I search for the biaxial strain in the (0001) plane that gives In4Se3S (P3m1) a volume per atom of 28.00 Å³, within 0.06 Å³. The runs use PET-MAD-S 1.6+D3(BJ) in UPET 0.3.1. Keep in mind that the setup allows -1.5, -0.75, 0, +0.75 and +1.5 % and nothing else.

My first run is at 0 %. It gives 28.62 Å³.
So far the value comes out too high. I choose -0.75 % next because stretching a crystal usually gives it more volume, and it gives 28.31 Å³.
Drawing a straight line through the last two results, I expect the target near -1.50 %. I run the nearest available setting, -1.5 %, and get 27.99 Å³.
This lies within the tolerance, so I stop the search.